# Selection of a crystal with a chosen formation energy from crystals of space group C2/c

Which of 15 crystals of space group C2/c has a formation energy of -2.03 eV/atom, within 0.08 eV/atom? The formation energy is calculated with PBE+U in VASP, one candidate at a time. Known values of mean atomic mass for the candidates are listed below.

| candidate | mean atomic mass (u) |
|---|---|
| CoAgAuO2 | 79 |
| FeNiGe2O6 | 36 |
| Ta2Cd2NiO8 | 59 |
| FeGeO3 | 35 |
| CrFeAsO5 | 33 |
| Cr2SO4F2 | 26 |
| LiMnSi2O6 | 21 |
| Na6Mn2FeO6 | 27 |
| GdPd4As6 | 94 |
| VMnAg4O6 | 53 |
| MgVCrO5 | 26 |
| Na2Mn3GaO8 | 29 |
| EuNi8Ge3 | 70 |
| VTeO4F | 37 |
| MgMnGeO5 | 29 |

For crystals of space group C2/c, earlier results indicate that the formation energy is mostly higher where the mean atomic mass is higher. This serves as a guide. MgVCrO5 is calculated first and gives a formation energy of -2.32 eV/atom. This is too low, so a crystal with a higher mean atomic mass is next: FeGeO3, with 35 u. It gives -1.92 eV/atom. Joining the last two results by a straight line gives a mean atomic mass of about 33 u for the target. CrFeAsO5, whose mean atomic mass is 33 u, is the nearest remaining choice and gives -1.88 eV/atom. The value for CrFeAsO5 went against the rule of thumb, away from the target. This shows that the mean atomic mass does not account for everything. The search carries on. Since the value is too high, the search moves to a lower mean atomic mass. Na2Mn3GaO8, with 29 u, gives -1.99 eV/atom. This is the crystal sought. The search ends after four runs.